We want to find the biaxial strain in the (001) plane at which W3Mo2 (Fmmm) has a volume per atom of 16.04 Å³, give or take 0.04 Å³. The runs use PET-OMat-S in UPET 0.3.1. The set of settings that can be run is fixed to -2, -1, 0, +1 and +2 %.

At -2 %, the first calculation comes out at 15.66 Å³. So far the value is too low, and stretching a crystal usually gives it more volume. That points to 0 % as the next setting, and it gives 16.02 Å³. That is close enough to 16.04 Å³, and the search ends after two runs.